For AlInAsP (Pmm2), we look for the biaxial strain in the (001) plane that brings the band gap to 1.30 eV, to within 0.01 eV, using r2SCAN calculations in GPAW. Structure relaxation was done separately, with PBE, ahead of the calculations reported here. The available settings are limited to -1.2, 0, +1.2 and +2.4 %.

The first run, at 0 %, gives 1.37 eV. Since the result is above the target and one run cannot show the way, the next run is at -1.2 %. It comes out at 1.40 eV. A straight line through the last two runs reaches the target at about +2.8 %. The nearest available setting is +2.4 %, which gives 1.30 eV. This is close enough to 1.30 eV, and the search ends.